**Search over strain along [111] under uniaxial stress for the transverse strain of LiCl (rock salt)**

Question: at which strain along [111] under uniaxial stress does the transverse strain of LiCl (rock salt) reach -0.17 %, within 0.04 %? The answer is obtained from PBE calculations in CP2K. Calculations are available only at -2, -1, +1 and +2 %.

The search begins at +2 % with a result of -0.34 %. It is known that a crystal that is stretched in one direction usually shrinks across it. As the value so far is too low, the search continued with -1 %. The result was 0.19 %. A straight line through the last two runs reaches the target at about +1.0 %. The nearest available setting is +1 %, which gives -0.18 %. This satisfies the tolerance for the target value -0.17 %, and the search ends after three runs.